## Screening crystals of space group R3 that contain phosphorus by elastic constant C12

In this exercise, the elastic constant C12 of 8 crystals of space group R3 that contain phosphorus is calculated one candidate at a time, using SevenNet-0 in SevenNet, until one comes within 4.00 GPa of 55.26 GPa.

The table below lists the formation energy of every candidate, taken from earlier calculations.

| candidate | formation energy (eV/atom) |
|---|---|
| In6AsP5 | -0.214 |
| TaMnMoP3 | -0.644 |
| Ga6AsP5 | -0.415 |
| TaNbMoP3 | -0.824 |
| Al6AsP5 | -0.621 |
| Li2NbPO6 | -2.209 |
| TaWMoP3 | -0.666 |
| Ga5InP6 | -0.381 |

Earlier results for crystals of space group R3 that contain phosphorus show that those with a higher formation energy mostly have a lower elastic constant C12, and we use this to guide the choice.

We start with Al6AsP5. Its elastic constant C12 is calculated to be 67.27 GPa.

Since the value is too high, we try Ga6AsP5, whose formation energy is higher at -0.415 eV/atom. The result is 53.03 GPa.

That matches the target of 55.26 GPa within the tolerance, and the search is complete after two runs.